At which biaxial strain in the plane normal to [001] does TaS2 (CdI2 type) attain a volume per atom of 18.6 Å³, within a tolerance of 0.1 Å³? Calculations with PBEsol in the unnamed plane-wave code are used to answer this. Runs can be carried out at 0, +0.99, +1.89, +4.09 and +4.71 % only.

At +4.09 %, the starting point, the calculation returns 18.4 Å³.

The present value is too low. As stretching a crystal usually gives it more volume, the appropriate next setting is +4.71 %. The calculation at this setting gives 18.6 Å³.

This result is within the tolerance, and the search ends after two runs.